The aim is to find the biaxial strain in the (110) plane at which the density of ZrNbN2 (P4/mmm) reaches 8.15 g/cm³, within 0.02 g/cm³. This is determined by a series of PBE calculations in VASP. Within this study, a crystal can be evaluated at -3.6, -2.4, -1.2 and 0 % only.

Starting at 0 %, one obtains 7.70 g/cm³.

The result up to this point is too low. Given that stretching a crystal usually lowers its density, the setting -1.2 % is examined next. It gives 7.84 g/cm³.

A linear estimate from the two latest runs gives approximately -3.9 %. The nearest available setting is -3.6 %, where the result is 8.15 g/cm³.

This agrees with the target of 8.15 g/cm³ within the tolerance, and the search ends after three runs.

For reference, all runs discussed so far are collected below, in chronological order.

| strain (%) | density (g/cm³) |
|---|---|
| 0 | 7.70 |
| -1.2 | 7.84 |
| -3.6 | 8.15 |